Among 13 crystals of three elements, one with a minimum direct gap of 0.687 eV, within 0.090 eV, was sought. Candidates were calculated one after another with PBE, using ABINIT 10.8.3. Earlier calculations had given the volume per atom for each candidate, listed in the table below.

```
candidate         structure  volume per atom (Å³)
AlIn3O6                  R3                 11.96
NaNbO3                 Amm2                 12.78
MgZnO2                 R-3m                  9.86
ZnBeSe2               I-42d                 20.21
AlIn5N6                P31m                 15.04
CsGeI3     cubic perovskite                 43.56
CaSnO3     cubic perovskite                 13.37
GaAlN2                   Cm                 11.22
ScBN2                   R3m                 10.07
Mg3ZnSe4                 Cm                 26.11
SrSnO3               I4/mcm                 13.67
BaLiP                 P-6m2                 25.39
SrSnN2               P4/nmm                 17.09
```

The search was guided by a trend seen earlier for crystals of three elements: where the volume per atom was larger, the minimum direct gap was mostly smaller.

1. SrSnO3 was calculated first. Its minimum direct gap was 1.547 eV.
2. A candidate with a larger volume per atom was needed because the result was too high. ZnBeSe2, with 20.21 Å³, gave 2.422 eV.
3. The value for ZnBeSe2 ran against the rule of thumb. The volume per atom was therefore not the only factor. Since the value exceeded the target, the next candidate was CsGeI3, with a larger volume per atom of 43.56 Å³. Its result was 0.658 eV.

This was the crystal sought, and the search ended after three runs.